### Searching crystals that contain germanium for a given band gap

The task is to find, among 11 crystals that contain germanium, a crystal whose band gap is 3.0 eV to within 0.1 eV. I run r2SCAN+rVV10 calculations in the unnamed plane-wave code for one candidate after another. The mean atomic mass of each candidate is already known and is listed below.

```
candidate	structure	mean atomic mass (u)
TiZn2GeO6	R3	34.7
SiGeSn2O8	Cmmm	38.8
ScGeSbTe4	R3m	107.1
Sc2Ge2O5	P-3m1	35.0
HfGe5N4O6	Cm	43.4
Ga2Ni9Ge	P-3m1	61.7
Cr2SiGeTe6	R3	97.0
GeSn5C4	R3m	71.4
GeSnSe2	P2_1/m	87.3
ZrFe6Ge4	R-3m	65.2
Pt4SiGe	P-6m2	146.8
```

Among crystals that contain germanium, a higher mean atomic mass mostly goes with a smaller band gap, as earlier results show. This tells me which candidate to try.

My first calculation is for Ga2Ni9Ge, and it gives 0.0 eV.

To bring the value up, I go to a crystal with a lower mean atomic mass: TiZn2GeO6 (34.7 u). It gives 3.0 eV.

With this crystal I have found the one with 3.0 eV, after two runs in all.